The task is to find a crystal with an effective electron mass of 0.12 mₑ, within 0.02 mₑ, among 10 crystals that contain nitrogen. Calculations run one by one with PBEsol+D3(BJ) in SIESTA. Geometry relaxation was done separately, using PBEsol.

The following table gives the minimum direct gap of each candidate. All values come from earlier calculations.

\begin{tabular}{lrr}
\hline
candidate & structure & minimum direct gap (eV) \\
\hline
Si2GeN4 & Cc & 3.4 \\
AlB2N3 & I-4m2 & 3.5 \\
AlGa5N6 & P3m1 & 2.2 \\
NaN3 & R-3m & 4.4 \\
SrLi4N2 & I4\_1/amd & 1.2 \\
Al2GaP2N & I-4m2 & 0.3 \\
Al5InN6 & Cm & 2.6 \\
AlGa6InN8 & Cm & 1.6 \\
ZnSiN2 & R-3m & 3.0 \\
Mg2SiSnN4 & I-4 & 2.6 \\
\hline
\end{tabular}

Guide for this search: among crystals that contain nitrogen, those with a larger minimum direct gap mostly have a larger effective electron mass. This comes from earlier results.

First: AlGa6InN8. Result: 0.17 mₑ. The value is too high, so the search moves to a smaller minimum direct gap. SrLi4N2 has 1.2 eV, and its result is 0.26 mₑ. The rule of thumb fails for SrLi4N2. Other factors besides the minimum direct gap matter. The search continues. Since the value exceeds the target, the next candidate should have a smaller minimum direct gap. This is Al2GaP2N, at 0.3 eV, which yields 0.12 mₑ. The target was 0.12 mₑ. This crystal meets it. No further candidates are needed.